Screening antimony-doped crystals for a given change in volume per atom

Using the unnamed code with HSE06, the change in volume per atom is calculated for candidates from 8 antimony-doped crystals, one at a time, until one reaches 2.163 % within 0.060 %.

The candidates and their distance to the site's neighbours, as obtained in earlier calculations, are tabulated below.

\begin{tabular}{lrrr}
\hline
candidate & crystal structure & defect & mean distance to neighbours (Å) \\
\hline
Mg3Pb4Se4S3 & R3m & Sb-doped, cell of 42 atoms & 2.98 \\
Ti5Si3 & P6\_3/mcm & Sb-doped, cell of 48 atoms & 2.79 \\
Zn4CdTe4Se & Imm2 & Sb-doped, cell of 50 atoms & 2.97 \\
SiO2 & I-42d & Sb-doped, cell of 48 atoms & 1.97 \\
Hf2Ge & I4/mcm & Sb-doped, cell of 24 atoms & 2.87 \\
GeSn2Te4 & P-1 & Sb-doped, cell of 35 atoms & 3.06 \\
Ga2S3 & Cc & Sb-doped, cell of 40 atoms & 2.60 \\
Ag2SO3 & P2\_1/c & Sb-doped, cell of 48 atoms & 1.92 \\
\hline
\end{tabular}

Previous results show a tendency, within antimony-doped crystals, for a larger distance to the site's neighbours to go with a smaller change in volume per atom. This informs the order in which candidates are examined.

1. Sb-doped SiO2 is taken first, and its change in volume per atom is 2.509 %.
2. Since the result is above the target, Sb-doped Ga2S3 is chosen next for its larger distance to the site's neighbours of 2.60 Å. Its result is 2.127 %.

The result is within tolerance of the target, which identifies this as the crystal sought.